For MoSe2 (single layer), the biaxial strain in its plane is varied until the film height comes within 0.004 Å of 3.281 Å. All runs use LAK in VASP. Runs are available only at -2, -1, 0, +1 and +2 %.

The first calculation is done at 0 %. It gives 3.324 Å.

The value is above the target. A second run at +2 % is needed to find the direction. It gives 3.283 Å. This lies close enough to the target of 3.281 Å. The search stops after two runs.